Task: find the strain along [100] under uniaxial stress at which GaS (Pnnm) has a minimum direct gap of 2.463 eV ± 0.005 eV, using r2SCAN in the unnamed code. You can run the calculation at -1, 0, +1 and +2 %, but at no other setting.

The first run, at +1 %, gives 2.418 eV. Since one run cannot tell which way raises the value, the next run is at +2 %, giving 2.356 eV. A straight line through the last two runs reaches the target near +0.3 %. The nearest available setting is 0 %, which gives 2.438 eV. A straight line through the last two results points to roughly -0.6 %. We take -1 %, the nearest setting available, and get 2.462 eV. That meets the target 2.463 eV within the tolerance. Search complete after four runs.